### Finding the share of S replaced by Te at which MgAg2GeS4 (Ama2) has a given volume per atom

Find the share of S replaced by Te for which the volume per atom of MgAg2GeS4 (Ama2) equals 28.4 Å³, within 0.5 Å³. The calculations use PET-MAD-S 1.6+D3(BJ) and run in UPET 0.3.1. Only the following settings can be computed: 0, 25, 62.5, 87.5 and 100 %.

The first setting is 0 %. The value there is 22.0 Å³. Step 2. The value from the first run is too low. That run used an end setting, so all remaining settings lie on one side of it. We take 25 % next. The result is 23.7 Å³. The direction was right. The step was too small. A run at 87.5 % gives 29.9 Å³. A straight line through the last two runs reaches the target at about 72 %. The nearest setting available is 62.5 %. It gives 27.2 Å³. Compare the neighbouring settings 62.5 % and 87.5 %. One result lies above 28.4 Å³ and one below. Neither is within the tolerance, so no setting fits. The nearer result belongs to 62.5 %: 27.2 Å³. A straight line between them meets the target at about 74 %.

All runs so far are collected in the following table, in order.

```
share replaced (%)  volume per atom (Å³)
0                                   22.0
25                                  23.7
87.5                                29.9
62.5                                27.2
```